Finding a wanted mean nearest-neighbour distance among crystals of space group R3m that contain oxygen

We search 15 crystals of space group R3m that contain oxygen for a mean nearest-neighbour distance of 1.947 Å within 0.009 Å, computing one candidate at a time with MACE-MPA-0 in MACE. You start from the known mean atomic masses of the candidates, listed below.

```
candidate,mean atomic mass (u)
HfTiNO,64
ScZnInO4,41
GaInCuO4,45
Ca2Zn3O5,36
MgO,20
KLiNb2O6,33
KNaPd4O6,49
Ga3PO7,32
Mg2Cd3O5,47
Ca2TiSnO6,34
AlInHgO4,58
ScTiO3,28
In4CdAs4O,89
MgScGaO4,29
SrHf3O6,72
```

Earlier results for crystals of space group R3m that contain oxygen show that a higher mean atomic mass mostly goes with a larger mean nearest-neighbour distance. We use this to choose the next candidate.

For KLiNb2O6, the first candidate, you obtain 2.004 Å. Since the value exceeds the target, ScTiO3 comes next, with a lower mean atomic mass of 28 u. It gives 1.953 Å. The value is close enough to 1.947 Å, so this crystal is the answer.